At which biaxial strain in the (001) plane does the minimum direct gap of Hf2P3I3 (Pm) come to 0.401 eV, within 0.007 eV? rev-vdW-DF2 calculations in CP2K 2026.2 were used to find out. Runs were restricted to -2, -1, 0, +1 and +2 %.

A first calculation at 0 % returned 0.451 eV. Too high. A further run at +2 % was made to establish the direction and returned 0.384 eV. With the target between the values at 0 % and +2 %, +1 % was chosen next, giving 0.417 eV. The search was closed with no setting inside the tolerance. Results for +1 % and +2 %, which were neighbours in the available set, lay on either side of 0.401 eV. +1 % gave the closer value, 0.417 eV. A straight-line fit between them reached the target at approximately +1.5 %.